We searched for the biaxial strain in the (0001) plane that gave ZnSiN2 (R-3m) a density of 5.934 g/cm³, within 0.010 g/cm³. The calculations used PBE in ABINIT 10.8.3. The available settings were -3, -2, -1 and 0 %. No others could be used.

A first run at 0 % came out at 5.746 g/cm³. The current value was too low. The next step followed from the fact that stretching a crystal usually lowers its density. We chose -1 %. It gave 5.841 g/cm³. A straight line through the last two runs reached the target at about -2.0 %. The nearest available setting was -2 %. It gave 5.939 g/cm³. This was within the tolerance. The search stopped.